### A target formation energy among crystals that contain indium

This section describes a search over 11 crystals that contain indium. The target is a formation energy of −0.941 eV/atom, with a tolerance of 0.060 eV/atom, and each formation energy is computed with r2SCAN in VASP, one candidate at a time.

The table below gives the mean nearest-neighbour distance for each candidate, taken from earlier calculations.

\begin{tabular}{lrr}
\hline
candidate & structure & mean nearest-neighbour distance (Å) \\
\hline
AlGaIn2P4 & P-4m2 & 2.4244 \\
Sc2AlGa4InAs8 & Pm & 2.4893 \\
LaInAu2O4 & C2/m & 2.0810 \\
K2InCuCl6 & Fm-3m & 2.6983 \\
AlIn7Sb2As6 & Pm & 2.6216 \\
Na4InBH8Cl2O8 & P-4m2 & 1.3755 \\
Cs3RbLi2In2F12 & R3m & 2.2397 \\
AlGaIn2P4 & Cm & 2.4106 \\
AlIn7Sb3As2P3 & Pm & 2.5718 \\
Al3GaIn2N6 & P31m & 1.9362 \\
In2Ag9Sn & P-3m1 & 2.9549 \\
\hline
\end{tabular}

Earlier results suggest a useful rule for crystals that contain indium: those with a larger mean nearest-neighbour distance mostly have a higher formation energy. The search followed this rule.

The search begins with Na4InBH8Cl2O8. Its formation energy is −1.595 eV/atom.

The last result falls short, so we go to Al3GaIn2N6, where the mean nearest-neighbour distance is larger (1.9362 Å). The calculation gives −0.916 eV/atom.

This is within the tolerance of the target value, so this crystal is the one we wanted and no further candidates need to be checked.